This search finds the biaxial strain in the (001) plane that brings the strain normal to the plane of Y2ZnRh (P4/mmm) to -1.35 %, with a tolerance of 0.30 %. All runs were done with PBE in VASP 6.6.1. Only the settings -3, -1.5, +1.5 and +3 % can be used here, so any value in between has to be judged from these runs.

A first calculation at +3 % returns -2.90 %. At this point the result is too low. It is known that a crystal that is stretched in a plane usually gets thinner across it. Following that, the next run uses -1.5 %, and the value there is 1.83 %. The last two runs suggest, by a straight line, a setting of about +1.5 %. At +1.5 %, the closest available, the result is -1.49 %. That result is close enough to the target, and the search ends.